Our question: at what pressure does the maximum zone-centre phonon frequency without LO shift of NiSb (NiAs type) reach 309.9 cm⁻¹, within 4.0 cm⁻¹? We answer it with PET-OMat-S calculations in UPET. Our choice is limited to 0, 5, 10, 15 and 20 GPa. Any other setting is outside what we can compute.

Our starting point is 0 GPa. There the value is 254.9 cm⁻¹.
We started at the extreme setting. The value was too low. So we can only move in one direction, and 10 GPa comes next. It gives 302.7 cm⁻¹.
We are closer, yet not there. Going further, to 15 GPa, we get 323.1 cm⁻¹.
Here we must stop. The results for 10 GPa and 15 GPa bracket the target of 309.9 cm⁻¹. Yet both miss the tolerance, and there is no setting between them. We report 10 GPa as the closest, with 302.7 cm⁻¹. Linear interpolation puts the target near 11.8 GPa.